Determination of the pressure at which ZrB2 (P6/mmm) attains a given density

Calculations with PBEsol in the unnamed code are used to determine the pressure at which the density of ZrB2 (P6/mmm) equals 6.18 g/cm³, within 0.01 g/cm³. The settings at which a calculation may be performed are restricted to -2, -1, 0, 0.9, 2.1, 4.5, 9, 15, 22.5 and 30 GPa.

The first run, at 30 GPa, gives 6.84 g/cm³. It is known that pressure raises the density. With the current value too high, the setting is therefore moved to 15 GPa, and 6.54 g/cm³ is obtained.

If the last two points are joined by a straight line, the target is met at roughly -3.00 GPa. At -2 GPa, the nearest setting that can be used, the result is 6.15 g/cm³. From a linear estimate based on the last two results, the target should be reached near -0.69 GPa. The run is therefore made at -1 GPa, the closest setting available, and 6.18 g/cm³ is obtained. The required value, 6.18 g/cm³, is reproduced within the tolerance, and the search is concluded.